For InAuO (Cmme), we looked for the biaxial strain in the (001) plane at which the mean nearest-neighbour distance was 2.1588 Å, give or take 0.0005 Å. We ran MACE-MPA-0 in MACE at one setting after another. We could only run calculations at -2.25, -1.5, -0.75 and 0 %, so we limited the search to these settings.

As a starting point we chose 0 %. The result was 2.1626 Å. We were too high at this stage. Since stretching a crystal usually moves its atoms apart, we moved to -1.5 %, on the side that should correct this. That run gave 2.1572 Å. A linear estimate from the last two runs put the target near -1.06 %. We used -0.75 %, the closest setting we could take, and obtained 2.1599 Å. The search finished with no match. Between the neighbouring settings -1.5 % and -0.75 % the result passed through the target of 2.1588 Å, but neither run came within the tolerance. The closer of the two was -0.75 %, which gave 2.1599 Å. A straight line through both results reached the target at about -1.06 %.

Here are all of the runs from this walkthrough, listed in the order they were made.

```
strain (%),mean nearest-neighbour distance (Å)
0,2.1626
-1.5,2.1572
-0.75,2.1599
```